Finding the biaxial strain in the (001) plane at which Mg2Si (antifluorite) reaches a wanted volume per atom

At which biaxial strain in the (001) plane does the volume per atom of Mg2Si (antifluorite) reach 19.98 Å³, within 0.04 Å³? We answer this with PBEsol+D3(BJ) calculations in SIESTA. Runs can be performed at -2.25, -1.5, -0.75 and 0 %, but not at any intermediate setting.

We start at 0 %, which gives 20.69 Å³. The result so far is too high. Since stretching a crystal usually gives it more volume, we move to -1.5 %, which gives 20.22 Å³. A linear estimate from the last two results points to about -2.27 %, so we run at -2.25 % and obtain 19.99 Å³. This lies within the tolerance, which completes the search.